We want to find the biaxial strain in the (0001) plane at which InSe (R3m) has a band gap of 1.02 eV, give or take 0.03 eV. To find it, we run r2SCAN+D4 in VASP 6.6.1. Runs exist for -3, -2, -1 and 0 %. Those are the only settings we can pick from.

We start at 0 % and get 0.83 eV. So the opening run was at the edge of the range, and it gave too low a value. There is no room to go further out, which means every remaining candidate is on one side. We take −1 % next and get 1.04 eV. So the result falls within the tolerance, and the search is finished after two runs.